We vary the pressure for Ta2Pb2O7 (Fd-3m). The goal is a density of 9.93 g/cm³, within 0.03 g/cm³. The calculations use PBE in SIESTA. The runs are limited to 0, 3, 6 and 12 GPa.

A first run at 0 GPa gives 9.27 g/cm³. The result so far is too low. We know that pressure raises the density. So the next run uses 3 GPa. It gives 9.45 g/cm³. By a straight line through the last two points, the target lies at about 11.0 GPa. We run at 12 GPa, the nearest setting. This gives 9.92 g/cm³. The tolerance is met. The search took three runs in total.